Which of 16 crystals that contain sodium has a formation energy of -1.477 eV/atom, within 0.100 eV/atom? The formation energy is calculated for one candidate at a time with LDA in SIESTA 5.4.2.

From earlier calculations, the volume per atom of every candidate is already known:

| candidate | volume per atom (Å³) |
|---|---|
| BaNaInP2 (P-4m2) | 31.7 |
| NaTaO2 (P6_3/mmc) | 10.4 |
| NaAlTe2 (I-42d) | 31.5 |
| Na2ZnSnSe3S (Cm) | 24.1 |
| Na2O (Pn-3m) | 19.8 |
| NaLi3S2 (Pn-3m) | 17.0 |
| Na2O (rutile) | 15.7 |
| NaNbO3 (R3c) | 11.6 |
| Na2CaH2Cl2 (P4/mmm) | 21.3 |
| NaGaTeSe (P-6m2) | 29.0 |
| NaBi2 (cubic Laves) | 33.2 |
| NaTlI2 (P4/mmm) | 32.2 |
| NaScZn4P4 (P2/m) | 16.8 |
| Na2Zn2TeC (Pmm2) | 19.9 |
| NaNbO3 (P4/mbm) | 11.6 |
| NaSiGeN3 (Cm) | 11.2 |

Earlier results for crystals that contain sodium show that those with a larger volume per atom mostly have a higher formation energy. This rule guides the choice of the next candidate. We start with NaAlTe2, which gives -0.668 eV/atom. The value exceeds the target, so a crystal with a smaller volume per atom comes next. For Na2ZnSnSe3S, with 24.1 Å³, the result is -0.744 eV/atom. Too high. Following the rule of thumb, we pick NaLi3S2, with a smaller volume per atom of 17.0 Å³. The result is -1.364 eV/atom. Linear estimate from the last two results: volume per atom about 15.7 Å³. The nearest remaining candidate, Na2O (rutile) at 15.7 Å³, gives -1.411 eV/atom. This matches the target of -1.477 eV/atom within the tolerance, so this crystal is the one we are looking for.